Searching crystals that contain gallium for a target mean nearest-neighbour distance

Among 14 crystals that contain gallium, we are looking for a mean nearest-neighbour distance of 2.688 Å, within 0.030 Å, calculating one candidate after another with PET-OMat-S in UPET 0.3.1.

Below is the mean atomic mass for every candidate, known before the search starts.

```
candidate	mean atomic mass (u)
AlGa3P2N2 (Cmm2)	41
GaInAsP (P-4m2)	73
NaGaS2 (I-42d)	39
Ga3In4Sb6As (R3m)	105
AlGa6InN8 (Pm)	42
Ga3SbN2 (R3)	60
AlGa2InO6 (R3)	38
Ga4InSb5 (I-4m2)	100
Ga3P2N (I-4m2)	48
Ga2Cu2Te3S (C2)	85
ScGaInN3 (C2/c)	45
Ga2In3Pt3 (Pmm2)	134
Mn2AlGa (Pmmm)	52
Mg6Zn2GaN (P4/mmm)	36
```

Earlier results for crystals that contain gallium show that those with a higher mean atomic mass mostly have a larger mean nearest-neighbour distance. We use this to guide the choice. We began with NaGaS2, whose mean nearest-neighbour distance comes out at 2.426 Å. That is too low, so we moved to a crystal with a higher mean atomic mass: GaInAsP, at 73 u. It gives 2.503 Å. The value is too low, so we went for Ga4InSb5, which has a higher mean atomic mass of 100 u. It gives 2.716 Å. So this is the crystal we were looking for, and the search ends after three runs.